Which of 13 crystals with the half-Heusler structure has an entropy at 298 K of 27.2 J/(K·mol of atoms), within 0.6 J/(K·mol of atoms)? We calculate the entropy at 298 K for one candidate at a time with PBEsol in Quantum ESPRESSO 7.5.

Earlier calculations give the mean nearest-neighbour distance of each candidate:

```
candidate	mean nearest-neighbour distance (Å)
RbKTe	3.5761
ScAuSn	2.7775
NaAlGe	2.7309
LiInGe	2.7183
LiMgAs	2.6651
LiCdAs	2.7027
ZrNiSn	2.6271
AlGaAu	2.6075
LiAlSi	2.5525
NiSiGe	2.3970
NaLiSe	2.7835
YPtSb	2.8254
LiZnP	2.4534
```

A guide for crystals with the half-Heusler structure: when the mean nearest-neighbour distance is larger, the entropy at 298 K is mostly higher. Earlier results show this.

First comes AlGaAu, with a result of 35.4 J/(K·mol of atoms).

The value is too high. Next comes NiSiGe, whose mean nearest-neighbour distance is smaller, at 2.3970 Å. It gives 27.4 J/(K·mol of atoms).

So this crystal is the one. The search took two runs.